**Which biaxial strain in the (0001) plane gives MnRuAs (P-62m) the volume per atom we want?**

At which biaxial strain in the (0001) plane does the volume per atom of MnRuAs (P-62m) reach 13.876 Å³, within 0.030 Å³? I answer this with PBEsol calculations in GPAW. For this exercise, runs are possible at -3, -1.5, 0, +1.5 and +3 % only.

I begin with +3 %, which yields 14.538 Å³. The value so far is too high. Since stretching a crystal usually gives it more volume, I know which side to search on, and I try 0 % next. It gives 14.277 Å³. Drawing a straight line through the last two results, I expect the target near −4.6 %. I run the closest available setting, −3 %, and get 13.894 Å³. Close enough: the search finishes here, after three runs in total.